Finding the share of Mo replaced by W that gives Mo (bcc) a chosen lattice parameter a

The share of Mo replaced by W is adjusted until the lattice parameter a of Mo (bcc) lies within 0.0010 Å of 3.1489 Å. Each run uses PBEsol as implemented in VASP. The available runs cover the settings 0, 25, 50, 75 and 100 %. No other setting can be run.

The initial setting is 100 %. It gives 3.1561 Å. The first run was made at an extreme setting. Its result was too high. This left only the settings on one side as candidates. The next choice was 50 %, which gave 3.1431 Å.

A linear estimate from the last two results points to about 72 %. The run at 75 %, the closest available setting, gives 3.1494 Å. This value is within the tolerance. The search ends after three runs.